The question addressed here is which of 12 crystals that contain lithium reaches a volume per atom of 27.23 Å³, with a tolerance of 0.70 Å³. It is answered by calculating the volume per atom with PET-OMat-S in UPET, candidate by candidate.

The mean atomic mass of each candidate is already known and is listed below.

```
candidate      structure  mean atomic mass (u)
Li16Nb2N8O           R-3                 15.74
LiMgP       half-Heusler                 20.74
K2LiFeH6          P4/mmm                 14.70
LiCuAgS2           I-4m2                 48.50
Li3Bi           P6_3/mmc                 57.45
Rb2LiVS4            Fddd                 44.63
NaLi5S3             Imm2                 17.10
NaLi2LaP2          P-3m1                 39.62
LiTiO2              R-3m                 21.70
LiMg2              P-62m                 18.52
LiMgPdSn          P4_222                 64.09
NaLiBi2Se4          P4mm                 95.47
```

For crystals that contain lithium, previous results show a tendency for the volume per atom to be larger where the mean atomic mass is higher. This is used to guide the search.

1. Calculated first, LiCuAgS2 gives a volume per atom of 16.56 Å³.
2. This lies below the target. With its higher mean atomic mass of 95.47 u, NaLiBi2Se4 is calculated next and gives 27.08 Å³.

This is close enough to the target of 27.23 Å³, and the search concludes with this crystal after two runs.